Screening films with (001) faces by ionisation energy

I looked for one of 15 films with (001) faces with an ionisation energy of 6.97 eV within 0.20 eV, calculating the candidates one by one with HSE06 in Quantum ESPRESSO 7.5. Bear in mind that the structures were relaxed with a different method, r2SCAN, before these runs. For each candidate, the band gap is known from earlier work, and I've listed it below.

```
candidate	crystal structure	film	band gap (eV)
LiScO2(001)	P4_12_12	6.6 Å	4.511
ZrTiO4(001)	P2_1	10.2 Å	3.600
CaSO4(001)	Cmcm	3.5 Å	6.431
SiO2(001)	rutile	12.1 Å	4.434
CaMoO4(001)	I4_1/a	11.3 Å	4.787
CaCl2(001)	Pnnm	4.1 Å	6.850
TiO2(001)	Pbcn	9.8 Å	4.017
NaHS(001)	P2_1/m	11.6 Å	4.305
CsAgCl2(001)	Cmcm	5.5 Å	4.266
BaO(001)	rock salt	8.4 Å	2.938
CdCl2(001)	Pnnm	7.8 Å	4.113
MgNb2S4(001)	Pnnm	8.4 Å	0.559
La3SiI5(001)	P-1	9.1 Å	1.046
SrS(001)	rock salt	12.0 Å	3.546
CaBr2(001)	rutile	11.0 Å	5.241
```

Among films with (001) faces, a larger band gap usually goes with a higher ionisation energy, at least in earlier results. That steered which candidates I picked.

The search began with SrS(001), giving 5.15 eV. The value falls short, which calls for a larger band gap. CaBr2(001), with 5.241 eV, gave 7.08 eV. This crystal fits the target, so no further candidates needed checking.